Choice of biaxial strain in the (0001) plane for a target volume per atom of Sc2AlGaN4 (P3m1)

For Sc2AlGaN4 (P3m1), the biaxial strain in the (0001) plane giving a volume per atom of 12.613 Å³ (within 0.010 Å³) is determined by PBEsol calculations in VASP. Calculations are available only at -0.8, 0, +0.8 and +1.6 %.

The first run, at 0 %, gives 12.527 Å³.
As the value is too low and stretching a crystal usually gives it more volume, the next run uses +1.6 %. The result is 12.684 Å³.
By linear estimate from the last two runs, the target lies at about +0.88 %. The run at +0.8 %, the nearest setting available, gives 12.613 Å³.
The target of 12.613 Å³ is reached at +0.8 %, with 12.613 Å³, after three runs.

Summary of all runs in order of execution:

```
strain (%)  volume per atom (Å³)
0                         12.527
1.6                       12.684
0.8                       12.613
```